**Setting the strain normal to the plane of GaCuS2 (R-3m) through the choice of biaxial strain in the (0001) plane**

The aim is the biaxial strain in the (0001) plane that brings the strain normal to the plane of GaCuS2 (R-3m) to 2.351 %, within 0.200 %. Calculations with r2SCAN in VASP 6.6.1 answer this. Calculations are available only at -3, -1.5, +1.5 and +3 %.

The first run, at +3 %, gives -2.249 %. The value so far is too low. Since a crystal that is stretched in a plane usually gets thinner across it, the next setting is -1.5 %, which gives 1.162 %.

A straight line through the last two runs reaches the target at about -3.1 %. The nearest available setting, -3 %, gives 2.355 %. This meets the target within tolerance, which ends the search.